## Which biaxial strain in the (001) plane gives Sc4InN5 (I4/m) the wanted mean nearest-neighbour distance

The question is at which biaxial strain in the (001) plane the mean nearest-neighbour distance of Sc4InN5 (I4/m) reaches 2.2005 Å, within 0.0020 Å. I answered it with PBEsol calculations in VASP. We can only run the calculations at -1.5, -0.75, 0, +0.75 and +1.5 %.

The first run, at 0 %, gives 2.1922 Å. The value so far is too low. Since stretching a crystal usually moves its atoms apart, the next run was +1.5 %, which gave 2.2079 Å.

The last two runs give a linear estimate of about +0.79 %. The next run is at +0.75 %, the nearest setting, and gives 2.2002 Å. That is close enough to 2.2005 Å, so no further runs are needed.